The density of InCo2Sb (C2/m) should reach 9.37 g/cm³ within 0.02 g/cm³. The biaxial strain in the (100) plane is varied to find the point. Method: PET-OMAD-S, program: UPET. Calculations can be done for -4.5, -3, -1.5 and 0 % and for no other settings.

Starting point: 0 %. Result: 9.20 g/cm³.

Stretching a crystal usually lowers its density. The value so far is too low. So -3 % is tried next. It gives 9.50 g/cm³.

The last two points on a straight line give about -1.7 % for the target. The run goes to -1.5 %, the nearest option, and gives 9.36 g/cm³.

This is close enough. The search is complete after three runs.